Among 11 crystals of four elements, we look for one with a band gap of 4.45 eV, within 0.07 eV, calculating each candidate separately with HSE06 in VASP 6.6.1. Before these calculations, all structures were relaxed with r2SCAN. The candidates and their known values of the mean atomic mass are given below.

```
candidate            mean atomic mass (u)
LiYTi2O6 (Pmn2_1)                    28.8
Cu2ZnSnS4 (I-42m)                    54.9
HfZnCu2Se4 (I-42m)                   85.9
LuScAl2Se6 (P2_1/c)                  74.8
AlGaIn2As4 (Cm)                      78.3
YSc3In2N6 (Amm2)                     44.8
Cd3Hg3Te5Se (P3m1)                  138.0
BaZn2AsP (P4mm)                      74.8
AlGa2Ag3S6 (P31c)                    56.9
LaTi2AlO6 (Pmn2_1)                   35.8
Hg3Pb3Se4S2 (P4mm)                  133.6
```

The choice here is guided by earlier results for crystals of four elements: a higher mean atomic mass mostly comes with a smaller band gap. The search begins with Hg3Pb3Se4S2. Its band gap is 0.00 eV. This is too low, so a crystal with a lower mean atomic mass is tried next: LaTi2AlO6, whose mean atomic mass is 35.8 u. It gives 2.34 eV. Too low. A lower mean atomic mass should help, so LiYTi2O6 (28.8 u) comes next and yields 4.45 eV. That matches the target of 4.45 eV, so this is the crystal that was sought.